# Biaxial strain in the (001) plane and the maximum zone-centre phonon frequency without LO shift of Si5Ge3 (Amm2)

Calculations with Tersoff in LAMMPS were run to find the biaxial strain in the (001) plane that brings the maximum zone-centre phonon frequency without LO shift of Si5Ge3 (Amm2) to 493.66 cm⁻¹, within 2.00 cm⁻¹. For this search, the permitted settings are 0, +1.5, +3 and +4.5 % and no others.

The search begins at 0 %, which gives 506.56 cm⁻¹. Because the opening run already used the outermost setting and came out too high, the search could move in one direction only. The next run used +3 %, with the result 481.48 cm⁻¹.

From a linear estimate through the last two runs, the target lies at about +1.5 %. The closest setting, +1.5 %, gives 493.98 cm⁻¹. This lies within the tolerance, and the search ends here.